# A search over pressure for the wanted maximum zone-centre phonon frequency without LO shift of IrSn2 (fluorite)

Here is the question. At which pressure does the maximum zone-centre phonon frequency without LO shift of IrSn2 (fluorite) reach 99.1 cm⁻¹, within 0.6 cm⁻¹? We answer it with SevenNet-l3i5 calculations in SevenNet. Nothing between the listed points is computed. The available settings are 0, 1, 2 and 4 GPa.

The first run is at 0 GPa. It gives 93.2 cm⁻¹. At the extreme setting used first, the computed value is too low. The remaining settings lie on a single side, and 1 GPa is taken next. It gives 96.2 cm⁻¹. The last two runs define a straight line. That line reaches the target around 2.0 GPa. So we go to 2 GPa, which gives 99.3 cm⁻¹. That result falls inside the tolerance. The search ends here, with three runs in total.